For ZrTiO4 (P-4m2), the lattice parameter a depends on the pressure. Runs with PET-OMAD-S+D3(BJ) in UPET find the pressure that gives 3.419 Å, within 0.004 Å. The choice of setting is limited to 0, 5, 10 and 20 GPa.

The first run, at 0 GPa, gives 3.459 Å. The value is too high. We know that pressure usually shortens the lattice parameters. So we move to 5 GPa. The result is 3.437 Å. Drawing a straight line through the last two results points to about 9.1 GPa. The next run is at 10 GPa, the nearest possible. It gives 3.417 Å. The run at 10 GPa gives 3.417 Å. This meets the target of 3.419 Å. Total: three runs.